For CdHgS2 (P3m1), the biaxial strain in the (0001) plane was varied to bring the density to 6.55 g/cm³, within 0.01 g/cm³. Each run was an LDA calculation in GPAW. For this question, the available settings were -1.2, 0, +1.2 and +2.4 %, and each run used one of these values.

A first run was made at 0 %. It gave 6.46 g/cm³. At this point the value was too low. From physics, stretching a crystal usually lowers its density. Following this, -1.2 % was run next and gave 6.55 g/cm³. This was within the tolerance of the target, so the search ended.